The search concerned BaSrTi2O6 (Fm-3m): at which biaxial strain in the (111) plane would its volume per atom be 11.906 Å³, within 0.030 Å³? It was carried out with PBEsol in VASP 6.6.1. No settings other than -3, -2, -1 and 0 % could be used for the runs.

The search began at 0 %, where the value came out at 12.254 Å³.

The value obtained so far was too high. Since stretching a crystal usually gives it more volume, the next run used -2 %, which gave 11.915 Å³. Since the value was within the tolerance, the search concluded, having required two runs in all.